At what biaxial strain in the (0001) plane does the density of BiSbS2 (P3m1) come to 6.257 g/cm³ (within 0.005 g/cm³)? To find out, we ran PET-OMat-S+D3(BJ) calculations in UPET 0.3.1. Runs can only be done at the following settings: 0, +1.2, +2.4 and +3.6 %.

The first result, at 0 %, is 6.300 g/cm³.

The value so far is too high. Since stretching a crystal usually lowers its density, the next setting to try is +2.4 %, and it gives 6.224 g/cm³.

A linear estimate from the last two runs gives about +1.4 %. The nearest setting we can use is +1.2 %, and it gives 6.255 g/cm³.

That lands within the tolerance, so we are done after three runs.